Selecting a crystal from crystals that contain tungsten by its elastic constant C33

An elastic constant C33 of 383.2 GPa, within 10.0 GPa, is the target. The 13 candidates are crystals that contain tungsten, and each is calculated individually with GFN1-xTB in tblite. The volume per atom of each candidate is known from earlier calculations. The following table lists these values.

| candidate | structure | volume per atom (Å³) |
|---|---|---|
| WMoSe4 | P-6m2 | 19.35 |
| Ru11W | R32 | 14.31 |
| NbW3Se2S6 | P3m1 | 17.24 |
| HfW3Se4S4 | P-6m2 | 18.87 |
| V3WC4 | P-3m1 | 9.20 |
| NbW3SeS7 | P3m1 | 17.07 |
| W2Mo2TeS7 | P3m1 | 17.40 |
| NbW3S8 | P-6m2 | 16.93 |
| TaW2MoS8 | P-6m2 | 17.14 |
| ZrW3Se8 | P-6m2 | 20.06 |
| NbWMo2S8 | P-6m2 | 17.16 |
| W2SeS3 | P3m1 | 17.44 |
| NbW2MoS8 | P-6m2 | 17.02 |

For crystals that contain tungsten, earlier results link volume per atom and elastic constant C33. Those with a larger volume per atom mostly have a lower elastic constant C33. This relation guides the choice.

W2SeS3 is calculated first. The result is 84.0 GPa. Being below the target, this calls for a candidate with a smaller volume per atom. V3WC4, at 9.20 Å³, gives 381.1 GPa. This crystal is therefore the one that was sought.